We want to know at which share of Sn replaced by Hf the band gap of SnO2 (Pbcn) comes to 3.7 eV, give or take 0.2 eV. The calculations were done with r2SCAN in the unnamed code. Keep in mind that we can run it at 0, 25, 50, 75 and 100 %, and at no other setting.

The first run, at 0 %, gave 2.1 eV. The first run was at one end of the available settings, and its result came out too low. That leaves only the settings on one side, so the next run used 25 %, which gives 3.0 eV. A linear estimate from the last two runs gives about 44 %. The next run was therefore at 50 %, the nearest available setting, with a result of 3.7 eV. That meets the target within the tolerance, so there was no need to go further. In all, the search used three runs.